Out of 15 crystals that contain hafnium, we want the one with a band gap of 2.50 eV, give or take 0.20 eV. Each candidate gets its own MS2 run in GPAW. The geometries here were relaxed with r2SCAN first. These calculations used them as they were. What we know going in is the mean atomic mass of every candidate:

\begin{tabular}{lrr}
\hline
candidate & structure & mean atomic mass (u) \\
\hline
Hf2N2O & I4/mmm & 80.20 \\
HfW & P4/mmm & 181.17 \\
SrHf2PbO6 & P4/mmm & 74.78 \\
NaSrHfNbO6 & F-43m & 47.80 \\
NaLaHf2O6 & Amm2 & 61.49 \\
BaSrHfSnO6 & F-43m & 61.81 \\
HfC & P6\_3mc & 95.25 \\
ZrHf2MoN4 & P4mm & 75.02 \\
HfTiPb2O6 & Imm2 & 73.68 \\
HfTi3Si4 & P2\_1/m & 54.30 \\
Hf3Nb3C4 & P3m1 & 86.22 \\
Hf3Ge2 & P4/mbm & 136.15 \\
CaHfAl2O6 & P4/mmm & 36.85 \\
Hf3TaSiC & Aem2 & 126.09 \\
HfCdO3 & cubic perovskite & 67.78 \\
\hline
\end{tabular}

We look at earlier results for crystals that contain hafnium. Those with a higher mean atomic mass mostly show a smaller band gap. So we choose with that in mind.

1. We start with Hf2N2O. Its band gap comes out at 2.11 eV.
2. The value is too low, so we move to a lower mean atomic mass. We take HfTiPb2O6 (73.68 u) and get 2.59 eV.

That matches 2.50 eV. This is the one. It took two runs.